# Search over pressure for a target lattice parameter a in Cs3Sb (Fm-3m)

Calculations with PBEsol in VASP are used to find the pressure at which the lattice parameter a of Cs3Sb (Fm-3m) equals 8.689 Å to within 0.020 Å. The search is confined to 0, 0.5, 1, 1.5 and 2 GPa, since runs are possible at these settings only.

At 0 GPa, the first calculation yields 9.044 Å.
The result so far is too high, and pressure usually shortens the lattice parameters. On that basis the search continues with 1 GPa, which returns 8.833 Å.
The last two runs, joined by a straight line, point to roughly 1.68 GPa. Run at 1.5 GPa: 8.749 Å.
By a linear estimate the target lies at about 1.86 GPa. The nearest setting, 2 GPa, is run next and gives 8.677 Å.
This is within tolerance of the target, and the search ends.